Aim: find the thickness of a film with (10-10) faces at which the mean nearest-neighbour distance of PdTe2 (CdI2 type) reaches 2.649 Å, within 0.001 Å. Calculations with PBEsol in VASP 6.6.1 answer this. The choice of setting is limited to 7, 10.5, 14 and 17.5 Å.

First run at 17.5 Å. Result: 2.657 Å. The first run used a setting at one end of the range. Its value was too high. Only settings on one side remain. The next run uses 10.5 Å. It gives 2.638 Å. The target falls between the runs at 10.5 Å and 17.5 Å. The run at 14 Å lies between them. It gives 2.649 Å. This is within the tolerance. The search ends.